# Selection of crystals of three elements by mean nearest-neighbour distance

This memo describes a search among 9 crystals of three elements for one with a mean nearest-neighbour distance of 2.70 Å, within 0.04 Å. Candidates are calculated one by one with SevenNet-l3i5+D3(BJ) in SevenNet. For all candidates, the mean atomic mass is available in advance, as given in the following table.

```json
[
  {"candidate": "Mo2TeSe3 (P3m1)", "mean atomic mass (u)": 92.7},
  {"candidate": "ZnSnO2 (I4mm)", "mean atomic mass (u)": 54.0},
  {"candidate": "Bi2SeS2 (Pm)", "mean atomic mass (u)": 112.2},
  {"candidate": "Si3GeO8 (P2/m)", "mean atomic mass (u)": 23.7},
  {"candidate": "CdAs2O6 (P-31m)", "mean atomic mass (u)": 39.8},
  {"candidate": "MgTiS3 (P4mm)", "mean atomic mass (u)": 33.7},
  {"candidate": "Zr4HfO10 (I4/mmm)", "mean atomic mass (u)": 46.9},
  {"candidate": "TiC3O8 (C2)", "mean atomic mass (u)": 17.7},
  {"candidate": "HfTiS4 (P2/m)", "mean atomic mass (u)": 59.1}
]
```

Among crystals of three elements, a higher mean atomic mass has in earlier results mostly gone with a larger mean nearest-neighbour distance. The choice of candidates is guided accordingly.

The first candidate is CdAs2O6, whose mean nearest-neighbour distance comes out as 1.91 Å. The result lies below the target, so Mo2TeSe3 is taken next because of its higher mean atomic mass of 92.7 u. It gives 2.57 Å. Drawing a straight line through the two most recent results gives a mean atomic mass of roughly 103.1 u. Among those left, Bi2SeS2 (112.2 u) is nearest and yields 2.79 Å. The results to date indicate that the sought crystal would have its mean atomic mass in the range 92.7 u to 112.2 u. This follows from the rule that directed the search. Of the candidates still untried, none falls within this range. The best result obtained was 2.79 Å, for Bi2SeS2.